## Matching a target minimum direct gap within crystals of space group Cm that contain sulfur

Problem: from 13 crystals of space group Cm that contain sulfur, find a crystal with a minimum direct gap of 1.499 eV (tolerance 0.050 eV). The minimum direct gap is computed with PBEsol in GPAW for one candidate at a time.

The following table gives the known mean atomic mass of every candidate.

<table>
<tr><th>candidate</th><th>mean atomic mass (u)</th></tr>
<tr><td>Zn4HgSe2S3</td><td>71.6</td></tr>
<tr><td>Zn3CdHg2S6</td><td>75.2</td></tr>
<tr><td>ZnCd6Te6S</td><td>109.8</td></tr>
<tr><td>Zn4TeS3</td><td>60.7</td></tr>
<tr><td>Cd5HgSe3S3</td><td>91.3</td></tr>
<tr><td>Ge3Te2S</td><td>84.2</td></tr>
<tr><td>Mg3Zn3Se2S4</td><td>46.3</td></tr>
<tr><td>Cd5HgTe5S</td><td>119.4</td></tr>
<tr><td>Mg4Te2SeS</td><td>57.9</td></tr>
<tr><td>HgPb4SeS4</td><td>123.7</td></tr>
<tr><td>Mg3Hg3Se2S4</td><td>80.1</td></tr>
<tr><td>Mg3Cd3Se2S4</td><td>58.0</td></tr>
<tr><td>ZnCd3S4</td><td>66.4</td></tr>
</table>

For crystals of space group Cm that contain sulfur, earlier results suggest that a higher mean atomic mass usually comes with a smaller minimum direct gap, so the choice follows that trend.

1. The first candidate is Zn4TeS3. Its minimum direct gap comes out as 0.856 eV.
2. A candidate with a lower mean atomic mass should bring the value up. The next one is Mg3Zn3Se2S4, whose mean atomic mass is 46.3 u, and it gives 1.581 eV.
3. The result is above the target. The next candidate should have a higher mean atomic mass, and Mg4Te2SeS (mean atomic mass 57.9 u) gives 1.522 eV.

The search ends here after three runs: this crystal meets the target.